### Choice of pressure for a target lattice parameter a of TiAlBi2O6 (P4/mmm)

We search for the pressure that brings the lattice parameter a of TiAlBi2O6 (P4/mmm) to 3.8295 Å, within 0.0020 Å, using PET-OMAD-S calculations in UPET 0.3.1. The available settings are limited to 0, 1.5, 3 and 6 GPa.

A first run at 0 GPa gives 3.8480 Å. Because pressure usually shortens the lattice parameters, a value that is too high points to the next setting, 3 GPa. It gives 3.8286 Å. The result is within tolerance, which ends the search after two runs.